**Biaxial strain in the (001) plane and the effective hole mass of ZrTi3O8 (Immm)**

For ZrTi3O8 (Immm), we look for the biaxial strain in the (001) plane at which the effective hole mass equals 2.133 mₑ within a tolerance of 0.005 mₑ. The answer is found by running r2SCAN calculations in VASP 6.6.1 at several settings. Runs can be carried out at -1, 0, +1 and +2 % and at no other settings.

A first calculation at 0 % returns 2.169 mₑ. The result is too high, but one run cannot show which way the setting should change, so the next calculation is done at -1 %. It gives 2.212 mₑ. Drawing a straight line through the two most recent results puts the target at about +0.8 %. The closest setting that can be used is +1 %, which gives 2.135 mₑ. This is within the tolerance of the target, so the search ended here after three runs.

All of the runs discussed so far are collected in the following table, in the order in which they were made.

```
strain (%)  hole mass (mₑ)
0                    2.169
-1                   2.212
1                    2.135
```